# Search over strain along [0001] under uniaxial stress for a given density of SiO2 (P3_121)

The question is at which strain along [0001] under uniaxial stress the density of SiO2 (P3_121) comes to 2.60 g/cm³, within 0.01 g/cm³. The runs use PBEsol in VASP 6.6.1. Only the settings -2, -1, 0, +1 and +2 % can be computed.

Start at 0 %. The run gives 2.58 g/cm³. The value so far is too low. Since stretching a crystal usually lowers its density, the next setting is -1 %. It gives 2.60 g/cm³. The result is close enough to the target. No further run is needed.